Calculations at the PBEsol+U level in SIESTA 5.4.2 are used here to find at which biaxial strain in the (110) plane the density of Sr2HfTiO6 (I4/m) equals 6.288 g/cm³, within 0.010 g/cm³. We can run the calculations at 0, +1, +2 and +3 %, and at no other settings.

Starting at +1 %, the calculation gives 6.381 g/cm³.

At present the value is too high. Physics tells us that stretching a crystal usually lowers its density, so +2 % comes next. Its result is 6.289 g/cm³.

With this result inside the tolerance, no further runs are needed.